Task: find the biaxial strain in the (001) plane at which the density of CaMnFeP2 (I-4m2) reaches 5.055 g/cm³ within 0.010 g/cm³, using WC calculations in SIESTA 5.4.2. The calculations can be run at -2, -1, 0, +1 and +2 % and at no other setting.

Start at 0 %, which gives 4.965 g/cm³. The current value is too low. As stretching a crystal usually lowers its density, -1 % is the setting to try next. It gives 5.014 g/cm³. A linear estimate puts the target at about -1.8 %, so -2 % is next and gives 5.059 g/cm³. This is within the tolerance of the target, so the search ends.